The minimum direct gap of crystals of space group I-42m and the search for a target value

The task here is to find, among 10 crystals of space group I-42m, a crystal whose minimum direct gap is 2.51 eV within 0.20 eV. Each candidate is calculated in turn with r2SCAN+D3(BJ) in VASP.

The known values of the mean atomic mass for all candidates are collected in the table below.

```
candidate,mean atomic mass (u)
Si3GeO8,23.74
Cu2HgSiTe4,108.27
Cu2WS4,62.74
Ag2HgSiTe4,119.35
AlPO4,20.33
Si3GeS8,34.45
LiAg2PS4,47.74
ZnGa2S4,47.58
NaAg2PS4,49.74
KAg2PS4,51.76
```

Earlier results for crystals of space group I-42m show that those with a higher mean atomic mass mostly have a smaller minimum direct gap. We use this to guide the choice among the candidates.

The first candidate is KAg2PS4. Its minimum direct gap is 1.94 eV. The result lies below the target, and we therefore turn to a crystal with a lower mean atomic mass: ZnGa2S4, whose mean atomic mass is 47.58 u. It gives 2.56 eV. With this value inside the tolerance, the search is complete after two runs, and this crystal is the one sought.